Which pressure brings the band gap of ZnH6C2 (P2_1/c) to its target value

Using LDA in SIESTA, we searched for the pressure that brings the band gap of ZnH6C2 (P2_1/c) to 4.34 eV, with a tolerance of 0.01 eV. Structural relaxation had already been carried out with HSE06+D3 before these values were calculated. Only the settings 0, 1, 2 and 3 GPa were available for runs, and no values between them have been computed.

We began at 0 GPa and obtained 4.12 eV.
After the first run, made at an extreme of the range, came out too low, the direction of the search was fixed, and the following run at 2 GPa produced 4.29 eV.
A straight line through the last two runs reaches the target at about 2.6 GPa. The nearest available setting is 3 GPa, and the run there gave 4.34 eV.
That is close enough to the target of 4.34 eV, and no further runs were needed.